Finding a target band gap among crystals of space group C2/c

Which of 10 crystals of space group C2/c has a band gap of 2.5 eV, within 0.1 eV? The band gap is calculated with PBEsol in VASP 6.6.1, one candidate at a time.

Earlier calculations give the mean nearest-neighbour distance of each candidate:

```
candidate  mean nearest-neighbour distance (Å)
Ga2O3                                   1.8624
YSc2N3                                  2.2535
TiTa2W                                  2.7870
LaNbS4                                  2.4541
ScAlInN3                                2.1215
Zr3HfO8                                 2.0667
Zr2CN                                   2.2994
Sr2TeO5                                 2.0667
LiInW2O8                                1.8879
CaGe2O5                                 1.8441
```

Guiding the choice is a trend from earlier results for crystals of space group C2/c: those with a larger mean nearest-neighbour distance mostly have a smaller band gap.

For TiTa2W, the first candidate, the band gap is 0.0 eV. With the value too low, Zr2CN is tried next for its smaller mean nearest-neighbour distance of 2.2994 Å. Result: 0.0 eV. Below target, so the search moves to a smaller mean nearest-neighbour distance: CaGe2O5 at 1.8441 Å gives 2.7 eV. Drawing a straight line through the last two points suggests a mean nearest-neighbour distance of roughly 1.8778 Å, so LiInW2O8 (1.8879 Å) is next. It gives 3.1 eV. Contrary to the rule of thumb, LiInW2O8 takes the result away from the target, showing that mean nearest-neighbour distance is not the whole story. Searching continues. Since the result exceeds the target, Sr2TeO5 follows, with a larger mean nearest-neighbour distance of 2.0667 Å, and yields 2.5 eV. This crystal is the one sought, matching 2.5 eV. The search ends after five runs.